# Candidates for a target longitudinal speed of sound among crystals of space group Pm

Which of 11 crystals of space group Pm has a longitudinal speed of sound of 4.353 km/s within 0.100 km/s? Candidates are calculated one at a time with PET-OMat-S in UPET 0.3.1.

Known mean atomic mass for all candidates:

| candidate | mean atomic mass (u) |
|---|---|
| Sc3AlGa4As8 | 65.01 |
| TiNiIr2Si4 | 75.42 |
| Co4SiGe3 | 60.21 |
| CdCu3O4 | 45.88 |
| TaNi6Ir2Si3 | 83.48 |
| HfNiRu2Si4 | 68.96 |
| Al8FeRuOs2 | 62.77 |
| Ti2PdIrSi4 | 63.34 |
| HfTiCN | 63.09 |
| Zr3VB4 | 45.98 |
| MgHg3S4 | 94.29 |

Among crystals of space group Pm, mean atomic mass and longitudinal speed of sound mostly move in opposite directions in earlier results: a higher mean atomic mass goes with a lower longitudinal speed of sound. The search uses this.

First run: HfNiRu2Si4, giving 5.529 km/s. The last value is too high. Moving to a higher mean atomic mass, the next candidate is TiNiIr2Si4, with 75.42 u. It gives 4.283 km/s. This is the crystal sought, and the search ends.